A crystal with a band gap of 0.372 eV, within 0.030 eV, was searched for among 12 crystals that contain indium. To this end, the band gap was computed with SIESTA 5.4.2, using vdW-DF, for one candidate at a time. All calculations were performed on geometries previously relaxed with r2SCAN. The mean atomic mass of each candidate, which is already known, is listed in the following table.

\begin{tabular}{lrr}
\hline
candidate & structure & mean atomic mass (u) \\
\hline
GaIn3P4 & Cm & 67.3 \\
GaInAu2O4 & C2/m & 80.3 \\
GaIn4N5 & R-3m & 59.9 \\
AlGaIn3As4P & Cm & 77.2 \\
GaInAg2O4 & C2/m & 58.0 \\
GaInAs2 & P3m1 & 83.6 \\
InAg2 & P6\_3/mmc & 110.2 \\
AlGa3InAs4P & Cm & 68.2 \\
ScInN2 & P4/nmm & 46.9 \\
ScInO3 & R3c & 41.6 \\
InNi2 & P6\_3/mmc & 77.4 \\
V2InC & P6\_3/mmc & 57.2 \\
\hline
\end{tabular}

Candidates were selected with the help of earlier results for crystals that contain indium, which show that a higher mean atomic mass mostly coincides with a smaller band gap.

The first candidate was AlGa3InAs4P, for which a band gap of 0.678 eV was obtained. This result is too high, so a crystal with a higher mean atomic mass was chosen next: AlGaIn3As4P, whose mean atomic mass is 77.2 u. It gave 0.379 eV. This crystal matches the target of 0.372 eV within the tolerance and was accordingly taken as the result of the search.